The question is this. At what biaxial strain in the (0001) plane does the mean nearest-neighbour distance of Ga2In2TeSe3 (P3m1) reach 2.6147 Å, within 0.0006 Å? We answer it with PBE+D3(BJ) calculations in GPAW. The available settings are 0, +0.5, +1 and +1.5 %. No others can be run.

A first calculation at 0 % gives 2.6020 Å. The result so far is too low. Physics gives a guide here: stretching a crystal usually moves its atoms apart. Following it, we choose +1 % and obtain 2.6099 Å. Fit a straight line to the last two points. It meets the target at about +1.61 %. So the next run is at +1.5 %, the nearest setting, and gives 2.6143 Å. This is within the tolerance, so the search ends.